The volume per atom of GaInAs2 (Cm) is to be brought to 24.085 Å³, within 0.200 Å³, by adjusting the share of In replaced by Al. Each run is an r2SCAN calculation in GPAW 26.7.0. Runs can be performed only at 0, 33.3, 66.7 and 100 %.

Starting at 66.7 %, one obtains 23.765 Å³.

With the value too low and only one run available, the direction is unknown, and a second run at 100 % returns 22.924 Å³.

The last step went the wrong way, so the next run is at 33.3 %, on the other side. It gives 24.671 Å³.

The search ends without a setting within the tolerance. Neighbouring settings 33.3 % and 66.7 % give results on either side of 24.085 Å³. Of these, 66.7 % is closer, with 23.765 Å³. Interpolating linearly places the target at about 55 %.